# Locating the biaxial strain in the (010) plane that sets the density of WMo (Ama2)

The aim was to find the biaxial strain in the (010) plane that brings the density of WMo (Ama2) to 14.58 g/cm³, within 0.02 g/cm³. The calculations used PBEsol in VASP. Calculations are available only at -0.8, 0, +0.8 and +1.6 %.

At 0 %, the first calculation gave 14.71 g/cm³.

So far the result is too high. It is known that stretching a crystal usually lowers its density. The search therefore moves to +1.6 %. There the value is 14.46 g/cm³.

A linear estimate from the last two runs places the target near +0.83 %. We used the nearest available setting, +0.8 %, and obtained 14.58 g/cm³.

This meets the tolerance. In total, the search required three runs.